At which biaxial strain in the (0001) plane does the strain normal to the plane of MoSe2 (R3m) come to 0.52 %, within 0.09 %? PBE+D3(BJ) calculations in the unnamed plane-wave code were used to find out. Only the settings -1.5, -0.75, +0.75 and +1.5 % were available for runs.

A first calculation at +1.5 % returned -0.92 %. It was known that a crystal that is stretched in a plane usually gets thinner across it. As the current value was too low, the search moved to +0.75 %, which gave -0.46 %. By linear estimate from the two latest runs, the target lay near -0.85 %. The next run used -0.75 % and gave 0.46 %. This was within the tolerance, and the search ended after three runs.